Using VASP with r2SCAN, we calculate the net spin moment per atom of 11 crystals that contain nickel, one at a time, until one reaches 0.4 μB within 0.1 μB.

The table below lists the mean nearest-neighbour distance for every candidate, taken from earlier calculations.

| candidate | structure | mean nearest-neighbour distance (Å) |
|---|---|---|
| NiF2 | rutile | 1.9886 |
| TiNiO3 | R-3 | 1.9063 |
| K2NiO2 | I4/mmm | 2.1016 |
| Co3Ni | Cu3Au type | 2.4735 |
| CoNi2Pt12 | I4/m | 2.7102 |
| InNi3Cu3Sn | Pmm2 | 2.4319 |
| MnFeNi9Pt | P4mm | 2.4946 |
| MnFeNiPd | P4mm | 2.5498 |
| CoNi3 | Cu3Au type | 2.4643 |
| Fe3CoNiPt | P4mm | 2.4861 |
| Fe2Ni | Cmme | 2.4229 |

Earlier results for crystals that contain nickel show that those with a larger mean nearest-neighbour distance mostly have a larger net spin moment per atom, which guides our choice among them.

Our first calculation, for MnFeNiPd, yields 2.0 μB. The result is above the target. Next is NiF2, with a smaller mean nearest-neighbour distance of 1.9886 Å, giving 0.0 μB. By a linear estimate the target lies at a mean nearest-neighbour distance of about 2.1008 Å. K2NiO2 (2.1016 Å) is the nearest candidate left and gives 0.4 μB. The search ends here, since this crystal is the one that matches 0.4 μB.